Calculations with PBEsol in VASP were used to find the strain along [0001] under uniaxial stress that brought the mean nearest-neighbour distance of GaInCu2O4 (P-3m1) to 1.909 Å, within 0.001 Å. We could run the calculations at 0, +0.5, +1 and +1.5 %, and at no other settings.

Started at 0 %. Result: 1.899 Å.

So far the result was too low. It is known that stretching a crystal usually moves its atoms apart. On that basis +1 % was chosen next. It gave 1.909 Å.

The result lay within the tolerance, so the search stopped there.